### Data on KMgF3 (cubic perovskite): isotopically pure lattice thermal conductivity at 300 K versus biaxial strain in the (001) plane

The search described below seeks the biaxial strain in the (001) plane at which KMgF3 (cubic perovskite) has an isotopically pure lattice thermal conductivity at 300 K of 6.5 W/(m K), within 0.1 W/(m K), with every run done with PBEsol in VASP. Runs are available at -1.6, -0.8, 0, +0.8 and +1.6 % and at no other settings, which means the setting in question can only be one of these.

At 0 %, the first value obtained is 6.2 W/(m K). This is too low, and since one run alone does not show which way to go, a second run is made at -1.6 %, giving 6.9 W/(m K).

Drawing a straight line through the two most recent points puts the target at roughly -0.69 %, and the run at -0.8 %, the nearest available setting, yields 6.5 W/(m K). This satisfies the tolerance, and the search is complete.